The target is a mean nearest-neighbour distance of 3.615 Å for Ba2AgSb (Heusler), within 0.003 Å. The setting to vary is the shear strain between [110] and [001]. Each run uses PET-OMat-S in UPET 0.3.1. We can run the calculation at 0, +1.12, +2.25 and +3.38 %, and at no other setting.

The first run is at 0 %. It gives 3.633 Å. An extreme setting was tried first. The value there is too high. Only one direction is left open. Setting +1.12 % is run next. It yields 3.613 Å.

That lies within the tolerance. The search took two runs. Between the runs, the value would be exactly 3.615 Å near +1.01 %.